# Searching crystals that contain aluminium for a given band gap

The search covers 10 crystals that contain aluminium. Target: a band gap of 0.92 eV, within 0.10 eV. Each candidate is calculated in turn, with PBE in CP2K.

The table lists the mean nearest-neighbour distance for each candidate. The values come from earlier calculations.

```json
[
  {"candidate": "AlGa3As2P2", "structure": "Cm", "mean nearest-neighbour distance (Å)": 2.4190},
  {"candidate": "Al2InBN4", "structure": "P3m1", "mean nearest-neighbour distance (Å)": 1.8034},
  {"candidate": "VAlS4", "structure": "Cmmm", "mean nearest-neighbour distance (Å)": 2.3221},
  {"candidate": "LaAlO3", "structure": "R-3c", "mean nearest-neighbour distance (Å)": 2.0404},
  {"candidate": "Ti4Al2CN", "structure": "P-3m1", "mean nearest-neighbour distance (Å)": 2.2840},
  {"candidate": "AlN", "structure": "zinc blende", "mean nearest-neighbour distance (Å)": 1.9051},
  {"candidate": "LaAl2", "structure": "cubic Laves", "mean nearest-neighbour distance (Å)": 3.0563},
  {"candidate": "InAlSb2", "structure": "F-43m", "mean nearest-neighbour distance (Å)": 2.7533},
  {"candidate": "HfAlCu2", "structure": "P4mm", "mean nearest-neighbour distance (Å)": 2.6189},
  {"candidate": "LaAlO3", "structure": "I4/mcm", "mean nearest-neighbour distance (Å)": 2.0466}
]
```

Earlier results for crystals that contain aluminium show a trend. Those with a larger mean nearest-neighbour distance mostly have a smaller band gap. This guides the choice.

The first candidate is InAlSb2. Its band gap comes out at 0.24 eV. Too low. HfAlCu2, with a smaller mean nearest-neighbour distance of 2.6189 Å, comes next. It yields 0.00 eV. HfAlCu2 breaks the rule of thumb. Its result lies further from the target. So the mean nearest-neighbour distance is not all that counts. To bring the result up, a candidate with a smaller mean nearest-neighbour distance is needed. The next calculation is for AlGa3As2P2, with a mean nearest-neighbour distance of 2.4190 Å, and gives 0.98 eV. This crystal fits the requirement. No further candidates are needed.